## Finding the strain along [010] under uniaxial stress at which Ag3Au (Pmmn) attains a chosen density

The aim here is to find at which strain along [010] under uniaxial stress the density of Ag3Au (Pmmn) comes to 13.02 g/cm³, within 0.01 g/cm³. I answer this with PBEsol calculations in VASP. Calculations can be carried out only at the following settings: -2.4, -1.2, 0, +1.2 and +2.4 %.

I began at 0 % and obtained 12.93 g/cm³. Given that stretching a crystal usually lowers its density, and that the value so far was too low, the appropriate next setting was −1.2 %. At this setting I found 12.98 g/cm³. From a linear estimate through the last two points, the target should lie at roughly −2.2 %. I chose −2.4 % as the nearest available setting, which gave 13.02 g/cm³. This is close enough to 13.02 g/cm³ to fall within the tolerance, so no further runs were needed.